Calculations with LDA in Quantum ESPRESSO are used to find, among 12 crystals that contain carbon, a crystal whose minimum direct gap equals 0.97 eV to within 0.10 eV. Only one candidate is calculated at a time. The geometries were not relaxed in these calculations but had been optimized earlier with PBEsol. Known values of the mean atomic mass are collected for every candidate in the table below.

```
candidate,structure,mean atomic mass (u)
Si2SnC3,Cmc2_1,35.2
TiSiC2,R3m,25.0
ZrSiC2,P6_3mc,35.8
LiGaC,P6_3/mmc,29.6
GeSiC2,R3m,31.2
LiCO2,P2_1/c,12.7
Si3GeSnC3,C2,39.0
BaSnC2S2N2Cl2,Pm,44.3
NaCO2,P2_1/c,16.7
GeC5,P3m1,22.1
B2CS,R3m,16.4
CO2,P4_12_12,14.7
```

Candidates were chosen with reference to earlier results for crystals that contain carbon, which show that a higher mean atomic mass mostly goes with a smaller minimum direct gap.

1. Starting with GeSiC2, a value of 2.69 eV is obtained.
2. As the value exceeds the target, a candidate with a higher mean atomic mass is chosen, namely Si3GeSnC3 (39.0 u), which yields 0.44 eV.
3. The straight line through the latest two results reaches the target near a mean atomic mass of 37.2 u. ZrSiC2, whose mean atomic mass of 35.8 u is the closest of the remaining candidates, is calculated next and gives 0.83 eV.
4. A linear estimate from the two most recent results points to a mean atomic mass of about 34.7 u. The nearest remaining candidate is Si2SnC3, with 35.2 u, for which 2.49 eV is obtained.

The search was concluded without a match. The mean atomic mass required to reach 0.97 eV was estimated from the preceding results and the guiding rule to lie between 35.2 u and 35.8 u, but none of the untried candidates has a value in that range. The nearest value, 0.83 eV, was found for ZrSiC2.